**Finding a crystal with the right band gap among crystals of space group P31m**

Which of 9 crystals of space group P31m has a band gap of 0.92 eV, within 0.10 eV? We calculate the band gap with G0W0@PBE in VASP, one candidate at a time. The geometry of each crystal comes from an earlier relaxation with PBE, a separate method.

Before starting, it helps to list what we already know: the mean atomic mass of every candidate.

<table>
<tr><th>candidate</th><th>mean atomic mass (u)</th></tr>
<tr><td>Al5InN6</td><td>27.8</td></tr>
<tr><td>Al2In3BN6</td><td>41.1</td></tr>
<tr><td>MgZn5O6</td><td>37.3</td></tr>
<tr><td>Si2GePb3C6</td><td>68.5</td></tr>
<tr><td>Si5Sn</td><td>43.2</td></tr>
<tr><td>Si5GeC6</td><td>23.8</td></tr>
<tr><td>Si5Ge</td><td>35.5</td></tr>
<tr><td>Al5GaN6</td><td>24.1</td></tr>
<tr><td>ScAl2In3N6</td><td>44.0</td></tr>
</table>

Earlier results tell us something helpful about crystals of space group P31m: those with a higher mean atomic mass mostly have a smaller band gap. We let this guide the search.

1. First up is Al5InN6, for which we obtain 4.21 eV.
2. We are above the target, so we go to ScAl2In3N6, whose mean atomic mass of 44.0 u is higher. This gives 1.92 eV.
3. To bring the value down toward the target, we try Si2GePb3C6, with a higher mean atomic mass of 68.5 u. The result is 0.97 eV.

This lies within the tolerance, so the search ends with this crystal.